**Tuning the band gap of ScAlIn2N4 (P2/m) through the biaxial strain in the (001) plane**

The aim of this part of the work was to locate the biaxial strain in the (001) plane for which the band gap of ScAlIn2N4 (P2/m) equals 0.847 eV within a tolerance of 0.020 eV. The calculations were carried out with PBEsol in VASP 6.6.1. Since runs are possible only at -2, -1, 0, +1 and +2 %, the answer is restricted to these values.

Starting at +2 %, we obtain 0.735 eV.
The opening run used an extreme setting and fell short of the target. This left settings on only one side to test, so +1 % was tried next and yielded 0.845 eV.
The result is thus within the tolerance, and the search concluded after two runs in total.